## The strain normal to the plane of AlGa3P4 (P-43m) as a function of the biaxial strain in the (001) plane

For AlGa3P4 (P-43m), the aim is a strain normal to the plane of -1.61 %, within 0.30 %, and the quantity to be varied is the biaxial strain in the (001) plane. The calculations were carried out at the PBEsol level in VASP. Calculations are, however, available only at -3, -1.5, +1.5 and +3 %, so the answer must be drawn from these settings alone.

Starting at -1.5 %, one obtains 1.37 %. +3 % is the setting taken next. The reasoning is straightforward: the value is at present too high, and a crystal that is stretched in a plane usually gets thinner across it. At +3 % the calculation gives -2.87 %.

A straight line through the last two runs reaches the target at about +1.7 %. The nearest available setting is +1.5 %, which gives -1.41 %. This agrees with the target of -1.61 % to within the tolerance, and the search ends after three runs.

A complete record of the runs, in the order made, is given in the table below.

```
strain (%)  normal strain (%)
-1.5                     1.37
3                       -2.87
1.5                     -1.41
```